**Which of the crystals with the zinc-blende structure that contain nitrogen has the density we want?**

Calculations with PBEsol in the unnamed code are made one candidate at a time, to find which of 9 crystals with the zinc-blende structure that contain nitrogen has a density of 11.0 g/cm³, within 0.2 g/cm³. Already on hand for all candidates is the mean atomic mass, given below.

```json
[
  {"candidate": "VN", "mean atomic mass (u)": 32.5},
  {"candidate": "HfN", "mean atomic mass (u)": 96.2},
  {"candidate": "GdN", "mean atomic mass (u)": 85.6},
  {"candidate": "BN", "mean atomic mass (u)": 12.4},
  {"candidate": "ZrN", "mean atomic mass (u)": 52.6},
  {"candidate": "GaN", "mean atomic mass (u)": 41.9},
  {"candidate": "LuN", "mean atomic mass (u)": 94.5},
  {"candidate": "AlN", "mean atomic mass (u)": 20.5},
  {"candidate": "InN", "mean atomic mass (u)": 64.4}
]
```

A useful pattern holds for crystals with the zinc-blende structure that contain nitrogen in earlier results: a higher mean atomic mass mostly comes with a higher density.

First up is AlN, with a result of 3.2 g/cm³. Since the value is below the target, HfN follows, its mean atomic mass of 96.2 u being higher. It returns 11.1 g/cm³. That matches the target of 11.0 g/cm³, so this crystal is the one sought.